The question was what pressure brings the volume per atom of Al3Co2CuW2 (Pmmm) to 12.934 Å³, give or take 0.040 Å³. I searched for the answer with PET-MAD-S 1.6 in UPET. I can't choose the setting freely. The runs can be done at 0, 4, 8 and 12 GPa and at no other values.

I began with 0 GPa, which gave 13.200 Å³. The last result was too high, and since pressure lowers the volume per atom, 8 GPa was the sensible next setting. That run gave 12.692 Å³. From a linear estimate based on the last two results, the target should lie near 4.2 GPa. I ran the closest available setting, 4 GPa, and got 12.935 Å³. This meets the target of 12.934 Å³ within the tolerance, and I ended the search after three runs.